The question is which of 16 films that contain aluminium has a minimum direct gap of 0.90 eV, within 0.10 eV. The minimum direct gap is calculated with LDA in VASP, one candidate at a time.

Earlier calculations already give the mean nearest-neighbour distance of every candidate. They are listed below.

| candidate | crystal structure | film | mean nearest-neighbour distance (Å) |
|---|---|---|---|
| Al2O3(0001) | R-3c | 6.5 Å | 1.771 |
| Al3As2P(100) | I-4m2 | 7.9 Å | 2.377 |
| AlIn2SbAs2(010) | Imm2 | 8.6 Å | 2.574 |
| Al2Ga3N5(110) | – | 8 Å, Al at the surface | 1.858 |
| Al2InSb2As(100) | I-4m2 | 8.6 Å | 2.573 |
| AlGa4P5(11-20) | R3m | 3.8 Å | 2.267 |
| LuScAlN3(010) | Imm2 | 4.5 Å | 2.082 |
| InAlN2(11-20) | P3m1 | 8.2 Å | 1.905 |
| Al3GaO6(0001) | – | 9 Å, Ga at the surface | 1.807 |
| Li3AlGa2O6(100) | C2/m | 8.6 Å | 1.893 |
| Al5SbAs3P(11-20) | R3m | 8.1 Å | 2.420 |
| Al3AsP2(100) | Imm2 | 3.9 Å | 2.303 |
| ScZnAlO4(11-20) | R3m | 4.8 Å | 1.854 |
| Al2AsP(11-20) | P3m1 | 9.8 Å | 2.353 |
| AlP(10-10) | wurtzite | 6.6 Å | 2.293 |
| ScAlN2(110) | P4/mmm | 12.8 Å | 2.072 |

For films that contain aluminium, earlier results show a smaller minimum direct gap mostly in those with a larger mean nearest-neighbour distance. The search follows this. First candidate: ScAlN2(110), giving 1.08 eV. Since the value is too high, the next choice is LuScAlN3(010), whose mean nearest-neighbour distance is larger at 2.082 Å. The result is 0.88 eV. This is the crystal I was looking for, so the search ends here.